One at a time, candidates from 14 antimony-doped crystals are calculated with PET-OMat-S in UPET 0.3.1 until one shows a substitution energy of 4.3 eV, within 0.2 eV.

The change in volume per atom of every candidate is known from previous calculations and is collected in the following table.

| candidate | crystal structure | defect | change in volume (%) |
|---|---|---|---|
| Si5Ge | C2/m | Sb-doped, cell of 24 atoms | 1.843 |
| Ga3InP4 | R3m | Sb-doped, cell of 32 atoms | 2.387 |
| Se | P3_121 | Sb-doped, −0.8% biaxial strain in the (0001) plane, cell of 27 atoms | 0.551 |
| SnP | rock salt | Sb-doped, cell of 32 atoms | 0.245 |
| GeSiC2 | P-4m2 | Sb-doped, cell of 32 atoms | 1.719 |
| SiSnC2 | P3m1 | Sb-doped, cell of 32 atoms | 2.127 |
| NbSiC2 | P6_3mc | Sb-doped, cell of 32 atoms | 0.760 |
| NbCrN | P4/nmm | Sb-doped, cell of 24 atoms | 2.407 |
| GaN | zinc blende | Sb-doped, cell of 32 atoms | 3.608 |
| SiGeSnN4 | P2_1/m | Sb-doped, cell of 28 atoms | 0.115 |
| Te5Se4 | P1 | Sb-doped, cell of 36 atoms | -1.214 |
| Ge7Sn | P3m1 | Sb-doped, cell of 32 atoms | 0.418 |
| SnSiO4 | Cmmm | Sb-doped, cell of 24 atoms | 0.506 |
| In2Pt | antifluorite | Sb-doped, cell of 24 atoms | 0.323 |

Previous results for antimony-doped crystals show change in volume per atom and substitution energy rising mostly together, those with a larger change in volume per atom having a higher substitution energy. This guides the selection.

For Sb-doped SnP, the first candidate, the calculated substitution energy is 0.3 eV. This is too low, so a crystal with a larger change in volume per atom comes next: Sb-doped GaN, with a change in volume per atom of 3.608 %. It gives 4.2 eV. This crystal meets the target, and the search ends after two runs.